Calculations with PBE in VASP 6.6.1 serve to determine the biaxial strain in the (0001) plane at which AlFeBi2O6 (R-3) reaches an in-plane stress of 3.033 GPa, within 0.600 GPa. Calculations can be carried out only at the following settings: -2, -1, +1 and +2 %.

A first run at −1 % yields −3.349 GPa. So far the result is too low, and more stretching needs more tensile stress. This points to +2 % as the next setting, which yields 5.928 GPa. Using a straight line through the last two runs, the estimate is about +1.1 %. The nearest setting, +1 %, yields 3.111 GPa. That result lies within the tolerance, so the search stops here after three runs.

In order of execution, the runs discussed so far are summarized below.

| strain (%) | in-plane stress (GPa) |
|---|---|
| −1 | −3.349 |
| 2 | 5.928 |
| 1 | 3.111 |